Among 10 crystals that contain tellurium, the aim was to find one with a density of 4.71 g/cm³ within 0.10 g/cm³. The density was calculated for one candidate at a time with MACE-MPA-0 in MACE. Known values of the mean atomic mass for all candidates were as follows.

```
candidate       structure  mean atomic mass (u)
In3Te2S            I4/mmm                105.29
CdPb3Te4             Imma                155.55
La4P2Te3            P-6m2                111.15
Mg4Zn3HgTe6Se2         Cm                 88.59
In2TeSe            Pmn2_1                109.05
Mn2InCuTe4          I-42m                 99.83
PtSn3Te8            P-3m1                131.00
GaAgTe2              P3m1                108.20
Bi2SbTe2S           P-3m1                137.83
Ti5Te8               C2/m                 96.93
```

The choice was guided by earlier results for crystals that contain tellurium, in which a higher mean atomic mass mostly went with a higher density.

The first candidate was In2TeSe, for which the density came out as 5.70 g/cm³. Since the value exceeded the target, the next candidate had a lower mean atomic mass. This was Mg4Zn3HgTe6Se2 (88.59 u), which gave 4.70 g/cm³. The crystal Mg4Zn3HgTe6Se2 met the target with 4.70 g/cm³, after two runs.